Finding the thickness of a film with (11-20) faces that gives GeSiC2 (R3m) a desired work function

For GeSiC2 (R3m), we searched for the thickness of a film with (11-20) faces that brings the work function to 4.944 eV, allowing a deviation of 0.020 eV, using PBE as implemented in VASP. Runs are available at 4.8, 6.4, 7.9 and 9.5 Å and at no other settings.

A first run at 7.9 Å returns 4.652 eV.

Since the result is too low and one run alone does not show the direction, a second run followed at 4.8 Å. It yields 4.943 eV. This is within the tolerance of the target value, so the search ends here after two runs.